Calculations with HSE06@PBE in GPAW 26.7.0 were run on one candidate at a time to find which of 9 sheets that contain oxygen had an electron affinity of 5.232 eV, within 0.200 eV. These calculations started from structures that had already been relaxed with PBE+D3(BJ).

Earlier calculations had already given band gap for every candidate. These values are listed below.

\begin{tabular}{lrr}
\hline
candidate & form & band gap (eV) \\
\hline
AlHO2 & 2 layers & 6.05 \\
ZrMo2O8 & 2 layers & 5.04 \\
H3OF & 2 layers & 9.12 \\
WMoO4 & single layer & 1.94 \\
LaYI2O2 & single layer & 4.78 \\
Nb2O5 & single layer & 4.82 \\
PtO2 & parallel, O over a deeper O & 3.00 \\
LiPH2O2 & single layer & 6.81 \\
AlClO & 2 layers & 7.33 \\
\hline
\end{tabular}

In earlier results for sheets that contain oxygen, a smaller electron affinity was mostly found where the band gap was larger. This trend guided the search.

Starting with AlClO, the result was 1.566 eV.

The value was too low. The search moved to a smaller band gap with PtO2 (3.00 eV), which gave 5.109 eV.

With a result within the tolerance around the target of 5.232 eV, this crystal was taken as the match after two runs.